Aim: the pressure that brings the lattice parameter c of Se (P3_221) to 5.097 Å, within 0.004 Å. Method: r2SCAN+D3(BJ) in GPAW. The protocol allows runs at 0, 2, 4 and 6 GPa and at no other settings.

The first run, at 2 GPa, gives 5.071 Å. The result falls short of the target. To see which way to move, I make a second run at 6 GPa, which gives 5.109 Å. A straight line through the last two runs reaches the target at about 4.7 GPa. The nearest available setting is 4 GPa, which gives 5.096 Å. With this the target is met, and I close the search after three runs.